## Control of the band gap of Al2AsP (R3m) by the strain along [1-100] under uniaxial stress

Which strain along [1-100] under uniaxial stress gives Al2AsP (R3m) a band gap of 1.99 eV, within 0.01 eV? Runs with HSE06@PBE in GPAW 26.7.0 settle the question. Relaxation of the crystal structures was done first, with PBEsol. Calculations are available only at the following settings: -1.5, -1, -0.5 and 0 %.

At 0 %, the first run yields 2.05 eV. Because the first setting lay at the limit of the range and the value came out too high, only one side is left to search. The run at -1 % gives 1.94 eV. Drawing a straight line through the last two results puts the target near -0.55 %. At -0.5 %, the nearest setting, the value is 2.00 eV. The result meets the target of 1.99 eV within the tolerance, so no further run is needed. The search took three runs.